Calculations with r2SCAN, run in the unnamed code, are used to locate the thickness of a film with (001) faces at which the surface energy of PtSbAs (P2_13) comes to 0.88 J/m², with a tolerance of 0.01 J/m². Calculations are available at 6.2, 9.3, 12.4 and 15.6 Å and at no other settings.

The first run, at 12.4 Å, gives 1.00 J/m².

With only one value, and that one above the target, the direction of the next step is not yet known. A run at 6.2 Å is therefore added, giving 0.89 J/m².

That is close enough to the target of 0.88 J/m², so no further run is needed.